### Selecting from crystals that contain scandium by density

This search goes through 14 crystals that contain scandium, calculating the density of each in turn with r2SCAN+D3(BJ) in the unnamed code, until one reaches 5.089 g/cm³ within 0.100 g/cm³. For guidance, the known mean atomic mass of each candidate appears in the following table.

| candidate | mean atomic mass (u) |
|---|---|
| ScSbTe2Se (R3m) | 100.2 |
| Sc2AlInN4 (Cm) | 36.0 |
| ScGa3O6 (R-3) | 35.0 |
| Sc2GaN3 (Immm) | 33.6 |
| Sc2TeSe (P3m1) | 74.1 |
| Sc3ZnGaCdO8 (R3m) | 36.5 |
| Sc2ZnSiO6 (I4/m) | 27.9 |
| ScInN2 (P3m1) | 46.9 |
| LaScO3 (P-6m2) | 46.4 |
| Sc4Se2SO3 (C2) | 41.8 |
| ScTaO4 (P2/c) | 48.3 |
| Sc3B5N8 (P3m1) | 18.8 |
| ScSbTeSe2 (R3m) | 90.5 |
| ScAl2B3N6 (P-6m2) | 17.9 |

Guiding the choice is a trend from earlier results for crystals that contain scandium: those with a higher mean atomic mass mostly have a higher density.

With ScSbTeSe2 as the starting point, the result is 5.538 g/cm³.

Too high. Turning to a lower mean atomic mass, the next candidate is Sc2TeSe (74.1 u), which gives 4.997 g/cm³.

This is the crystal that was looked for. It meets 5.089 g/cm³, and the search needed two runs.